Crystals of space group C222: a search by volume per atom

Which of 10 crystals of space group C222 has a volume per atom of 13.65 Å³, within 0.50 Å³? I calculate the volume per atom with PBEsol in VASP, one candidate at a time. The following table gives the known mean atomic mass of every candidate.

```
candidate     mean atomic mass (u)
La4Te2SO3                     89.1
Ga4CdNiBi4                   128.6
HfNbV2O8                      41.8
Ti2SnO6                       34.5
Zr2TiTaSi8                    53.0
Sr2AuPd3Ge4                   98.2
Sc2NbVAl4Sb4                  69.1
ZrTiGe2O8                     34.4
Mg3Cu5                        48.8
Zr2TiNbO8                     37.6
```

To pick candidates, I rely on what earlier results show for crystals of space group C222: those with a higher mean atomic mass mostly have a larger volume per atom.

1. I start with HfNbV2O8. The calculation gives 12.10 Å³.
2. The result is below the target. I therefore choose Zr2TiTaSi8, with a higher mean atomic mass of 53.0 u, and get 15.11 Å³.
3. The last two results, joined by a straight line, point to a mean atomic mass of about 47.6 u. I pick Mg3Cu5, the nearest remaining candidate with 48.8 u, which gives 13.88 Å³.

That fits 13.65 Å³ within the tolerance, and the search ends after three runs.